Strain along [100] under uniaxial stress needed for a given band gap in MgSiO3 (Pnma)

At which strain along [100] under uniaxial stress does MgSiO3 (Pnma) reach a band gap of 7.618 eV, within 0.020 eV? Runs with HSE06@PBE in GPAW answer this. Geometry came from a prior PBEsol relaxation. The grid of settings is fixed at -0.75, 0, +0.75 and +1.5 %, so every run has to use one of these.

Starting at 0 %: 7.832 eV. Too high, and the direction is not yet known. Second run at +0.75 %: 7.726 eV.

Drawing a line through the last two results gives about +1.51 %. At +1.5 % the result is 7.614 eV. The target is met within tolerance after three runs. No further runs.